### The minimum direct gap across crystals of two elements and the search for a desired value

There are 13 crystals of two elements to choose from, and the aim is a minimum direct gap of 4.0 eV, within 0.1 eV. Each candidate's minimum direct gap is computed separately at the PBE level in VASP. Before these calculations, the structures were relaxed using LDA. The table below gives the mean atomic mass of each candidate, which is known in advance.

\begin{tabular}{lr}
\hline
candidate & mean atomic mass (u) \\
\hline
SiC (wurtzite) & 20.05 \\
Ta2O5 (Pmmn) & 63.13 \\
SiS2 (I-42d) & 30.74 \\
GeO2 (P6\_222) & 34.88 \\
Ta2O5 (Pmm2) & 63.13 \\
SnO2 (rutile) & 50.24 \\
SiGe7 (P3m1) & 67.06 \\
SnC (P6\_3mc) & 65.36 \\
Ge3N4 (P31c) & 39.13 \\
K2Se3 (Cmc2\_1) & 63.02 \\
PbTe (rock salt) & 167.40 \\
Si5Ge (C2/m) & 35.51 \\
Ta2O5 (Cmmm) & 63.13 \\
\hline
\end{tabular}

Which candidate to try is decided with reference to crystals of two elements, for which earlier work shows that a higher mean atomic mass is mostly accompanied by a smaller minimum direct gap.

The calculation for Ta2O5 (Pmm2), the first candidate, yields 2.8 eV. To raise the result, a candidate with a lower mean atomic mass is needed, and SiS2 (30.74 u) is calculated next, giving 2.9 eV. This is too low, so a crystal with a lower mean atomic mass is taken next: SiC, whose mean atomic mass is 20.05 u. It gives 4.0 eV. As the value lies within the tolerance of the target, this crystal is the one sought, found after three runs.